At which pressure does the density of LaCuNCl (R3m) come to 4.61 g/cm³, within 0.02 g/cm³? Calculations with PBE+D3 in CP2K are used to answer this. Only the following settings can be computed: 0, 1.5, 3 and 6 GPa.

Starting at 0 GPa, the result is 4.51 g/cm³. So far the result is too low. It is known that pressure raises the density. This points to 3 GPa as the next setting, and it gives 4.71 g/cm³. The linear estimate from the last two runs is about 1.5 GPa. The closest setting that can be run is 1.5 GPa, and it gives 4.61 g/cm³. This run is within the tolerance. No further settings are tried.